This search addresses the pressure at which AlH3 (R-3c) attains an effective hole mass of 0.721 mₑ (tolerance 0.020 mₑ), using FLEUR MaX-R8.1 at the LDA (VWN) level. Prior to these calculations, all structures were relaxed with PBEsol. Only the settings 0, 5, 10, 15 and 20 GPa were accessible to the calculations.

The search is started at 0 GPa, where 1.028 mₑ is obtained. The value from the first run at an extreme setting was found to be too high, which left settings on one side only. 5 GPa was taken next and gave 0.898 mₑ. From a straight line through the two most recent results, the target is expected at about 11.8 GPa. At 10 GPa, the nearest available setting, 0.734 mₑ is obtained. The target of 0.721 mₑ is thus met within the tolerance, and no further runs were required.

The following table gives all runs described above, in the sequence in which they were carried out.

| pressure (GPa) | hole mass (mₑ) |
|---|---|
| 0 | 1.028 |
| 5 | 0.898 |
| 10 | 0.734 |